Selecting from crystals that contain sulfur by band gap

Aim: among 11 crystals that contain sulfur, find one with a band gap of 2.7 eV, within 0.1 eV. Candidates are calculated one by one with WC in GPAW 26.7.0. Structures: relaxed with r2SCAN before these calculations. The table gives the known mean atomic mass of each candidate.

| candidate | structure | mean atomic mass (u) |
|---|---|---|
| CoAsS | P2_13 | 55.3 |
| AlInCdTe2S2 | C2 | 81.9 |
| ZnS | zinc blende | 48.7 |
| Rb2PbSeSO6 | R-3m | 53.2 |
| PdSnTe2S2 | P2/m | 90.7 |
| CuAsS | Pnma | 56.8 |
| MgZn2SeS2 | P3m1 | 49.7 |
| Hg6Te4SeS | C222 | 152.1 |
| AlInS3 | Cm | 47.6 |
| Al2CdS4 | I-4 | 42.1 |
| MgSO4 | Cmcm | 20.1 |

The choice of candidate relies on earlier results for crystals that contain sulfur, in which a higher mean atomic mass mostly came with a smaller band gap.

The first candidate, MgZn2SeS2, gives 1.6 eV. A lower mean atomic mass should raise the result. Candidate MgSO4 (20.1 u) gives 5.9 eV. A linear estimate through the last two points gives a mean atomic mass of about 42.1 u. Candidate Al2CdS4 (42.1 u) is nearest and gives 2.7 eV. The target was 2.7 eV, and this crystal meets it. Search stopped after three runs.